**Which strain along [010] under uniaxial stress gives Co3NiRuSi10 (Cm) the wanted uniaxial stress**

Using PBEsol in the unnamed code, I searched for the strain along [010] under uniaxial stress at which Co3NiRuSi10 (Cm) has a uniaxial stress of 1.811 GPa, to within 0.300 GPa. The available runs cover -2, -1, +1 and +2 % and nothing in between.

My first calculation is at -1 %. It gives -1.565 GPa. At this point the value was too low, and it is known that more stretching needs more tensile stress. Following that, I tried +2 %, which gave 3.410 GPa.

A linear estimate gives about +1.0 %. The nearest available setting is +1 %, and there the value is 1.630 GPa. This result meets the target within the tolerance, and three runs were enough.